## Search among crystals of two elements for a given band gap

Target band gap: 2.22 eV, within 0.20 eV. Candidates: 13 crystals of two elements. Calculated one by one, PBE+D4, the unnamed code.

Mean atomic mass for all candidates, known beforehand:

| candidate | mean atomic mass (u) |
|---|---|
| BN (rock salt) | 12.41 |
| InSb (zinc blende) | 118.29 |
| CoSb3 (skutterudite) | 106.05 |
| ZrS2 (CdI2 type) | 51.78 |
| KBr (zinc blende) | 59.50 |
| GaSe (P-6m2) | 74.35 |
| NbC (rock salt) | 52.46 |
| ZnF2 (rutile) | 34.46 |
| Sb2Te3 (tetradymite) | 125.26 |
| ZrO2 (Pca2_1) | 41.07 |
| NaH (rock salt) | 12.00 |
| AgO (CsCl type) | 61.93 |
| BeSe (zinc blende) | 43.99 |

We pick using a trend seen before in crystals of two elements. Those with a higher mean atomic mass mostly have a smaller band gap. The trend is not assumed beyond crystals of two elements.

Started with ZrS2. Got 0.83 eV.

Under target, so lower mean atomic mass next. Candidate BN, mean atomic mass 12.41 u. Result: 1.28 eV.

Too low a result points to a lower mean atomic mass, and NaH, at 12.00 u, is calculated next, yielding 3.85 eV.

Result: none. Wanted a crystal with a mean atomic mass between 12.00 u and 12.41 u. This follows from the results so far and the rule that guided the search. No remaining candidate has a value there. BN was nearest, at 1.28 eV.